To find the share of Pt replaced by Ni giving TiPtGe (half-Heusler) a mean nearest-neighbour distance of 2.538 Å (tolerance 0.020 Å), a series of HSE06 calculations was carried out in the unnamed code. Calculations are available only at 0, 25, 50, 75 and 100 %.

The initial calculation, at 0 %, returns 2.568 Å. With the first result too high at an end of the range, only one side of the settings was left to try. Setting 25 % came next and yielded 2.488 Å. The target of 2.538 Å falls between the results of two adjacent settings, 0 % and 25 %, and no available setting lies between these. Neither result is within the tolerance. The best available is 0 %, giving 2.568 Å, and a straight-line estimate places the target near 9 %.